## Dependence of the Young's modulus of In2O3 (R-3c) on share of In replaced by Sc

At which share of In replaced by Sc does the Young's modulus of In2O3 (R-3c) come to 167 GPa, within 3 GPa? We answer this with PBE calculations in the unnamed plane-wave code. Calculations are available only at 0, 25, 50, 75 and 100 %.

The first run, at 50 %, gives 178 GPa. The value is too high. One run cannot indicate the direction, so we add a second run at 75 %, which gives 193 GPa. The linear estimate from the last two runs places the target near 32 %. We run at 25 %, the closest available setting, and obtain 167 GPa. The result meets the target of 167 GPa within the tolerance, ending the search after three runs.